The search covers 11 crystals of space group Fm-3m that contain oxygen, and ends when a candidate with a band gap of 1.79 eV, within 0.07 eV, is found. Each AM05 calculation is done in Quantum ESPRESSO. The candidates and their mean nearest-neighbour distance, taken from earlier calculations, are shown below.

| candidate | mean nearest-neighbour distance (Å) |
|---|---|
| Ba2HfTiO6 | 2.171 |
| Ba2TaBiO6 | 2.232 |
| Sr2VReO6 | 2.089 |
| Ba2ZrTiO6 | 2.174 |
| Ba2ZrSnO6 | 2.243 |
| KLaTi2O6 | 2.106 |
| BaSrTi2O6 | 2.136 |
| Ba2CdWO6 | 2.160 |
| KLaZr2O6 | 2.237 |
| Ba2TiSnO6 | 2.164 |
| Ba2TiPbO6 | 2.175 |

For crystals of space group Fm-3m that contain oxygen, previous results suggest that the band gap is mostly larger when the mean nearest-neighbour distance is larger, and the candidates are chosen with this in mind.

The first calculation, for Ba2HfTiO6, gives a band gap of 2.48 eV.

Too high, so BaSrTi2O6 is chosen next for its smaller mean nearest-neighbour distance of 2.136 Å. Its result is 1.82 eV.

The search is complete after two runs, as this is the crystal sought.